The task is to find the biaxial strain in the (100) plane that brings the volume per atom of Fe2CoNi (Pmmm) to 10.969 Å³, within 0.020 Å³, using PBEsol in SIESTA. Here the choice is fixed in advance: a run is possible at 0, +1, +2 and +3 % and at no other setting.

Our first run is at 0 %, and it returns 10.815 Å³.

With the value too low, and given that stretching a crystal usually gives it more volume, the next setting to try is +1 %. It gives 10.958 Å³. Close enough to 10.969 Å³, and the search ends after two runs.